The search is for a crystal among 12 crystals of space group P4/mmm that contain sulfur whose volume per atom is 19.84 Å³ within 0.60 Å³. Calculations with PBE in the unnamed code are done for one candidate at a time. Values of mean atomic mass are known in advance for all candidates and are shown below.

```
candidate  mean atomic mass (u)
GaS3                         41
GeP2S4                       38
Sb2S                         92
In4TeS                      103
WSiS2N                       58
V2SO                         37
YAuS2                        87
ScB3S                        22
Cd4SeS3                      78
RbTaS2                       83
Zn4S                         59
TaSBr                        98
```

For crystals of space group P4/mmm that contain sulfur, earlier results show that a higher mean atomic mass mostly goes with a larger volume per atom. This was used to guide the choice.

V2SO was calculated first and gives 12.69 Å³. Too low a value is obtained, so the search moves to a higher mean atomic mass. Cd4SeS3, at 78 u, gives 24.22 Å³. A straight line through the last two results puts the target at a mean atomic mass of about 62 u. Of the remaining candidates, Zn4S comes nearest (59 u), and it gives 19.61 Å³. The result lies within tolerance, so this is the crystal being searched for.